### Identification among crystals that contain gallium of a crystal with a given minimum direct gap

From a set of 11 crystals that contain gallium, a crystal with a minimum direct gap of 2.720 eV (tolerance 0.100 eV) is sought. The calculations are carried out with PBEsol in SIESTA, for one candidate at a time. All structures used here were previously relaxed with r2SCAN.

The table below gives the known mean atomic mass for every candidate.

| candidate | structure | mean atomic mass (u) |
|---|---|---|
| Sc3Al3Ga5BN12 | P31m | 31 |
| K2GaBO4 | F-43m | 28 |
| NbGaO4 | C2/m | 38 |
| Ga3Fe | P4_2/mnm | 66 |
| ZnGa2In2CdO8 | Pm | 48 |
| MgGa2O4 | Imma | 33 |
| Ga3AlN4 | Pm | 37 |
| AlGa2N3 | Cmc2_1 | 35 |
| GaIn5P6 | P3m1 | 69 |
| Y2ScGaN4 | Cm | 44 |
| AlGa3P4 | Cm | 45 |

Among crystals that contain gallium, earlier results indicate that a higher mean atomic mass mostly goes with a smaller minimum direct gap. The choice of candidates follows this trend. The first candidate is ZnGa2In2CdO8, whose minimum direct gap comes out as 0.896 eV. Too low. The search turns to K2GaBO4, whose mean atomic mass of 28 u is lower, and finds 3.405 eV. From the last two results, a linear estimate suggests a mean atomic mass of about 33 u. The nearest candidate still available is MgGa2O4, with a mean atomic mass of 33 u. It returns 2.634 eV. The result is within the tolerance, and the search ends with this crystal.